# Screening crystals that contain iridium by density of states near the Fermi level

To find a crystal with a density of states near the Fermi level of 0.264 states/eV per atom (within 0.030 states/eV per atom) among 11 crystals that contain iridium, I ran r2SCAN calculations in VASP 6.6.1, one candidate after another. Bear in mind that the structures were relaxed with a different method, PBEsol, before these runs. The mean atomic mass of each candidate, which was already available, is shown in the table that follows.

| candidate | structure | mean atomic mass (u) |
|---|---|---|
| Ni2IrMoSi4 | Pm | 64.7 |
| CoIrSiGe | Pmn2_1 | 88.0 |
| Cu6RhIr | P-6m2 | 84.6 |
| HfIr3 | Cu3Au type | 188.8 |
| Co2RhIr | R-3m | 103.2 |
| NiPtIr6 | P-6m2 | 175.9 |
| NbCo4Ir2W | Amm2 | 112.1 |
| Co3IrSi3Ge | Pm | 65.7 |
| NiIrSi4 | R-3m | 60.5 |
| Al2CuIr | P4/mmm | 77.4 |
| Co2AgIr | Pmm2 | 104.5 |

Among crystals that contain iridium, a higher mean atomic mass usually goes with a higher density of states near the Fermi level, at least in earlier results. That steered which candidates I picked.

1. Cu6RhIr was calculated first and gave a density of states near the Fermi level of 0.821 states/eV per atom.
2. Too high, so I moved to a crystal with a lower mean atomic mass, namely NiIrSi4 (60.5 u), which gave 0.184 states/eV per atom.
3. Going by a straight line through the last two results, the target should lie at a mean atomic mass near 63.5 u. I chose Ni2IrMoSi4 (64.7 u), the closest of those not yet tried, and got 0.272 states/eV per atom.

This crystal fits the target, so no further candidates needed checking.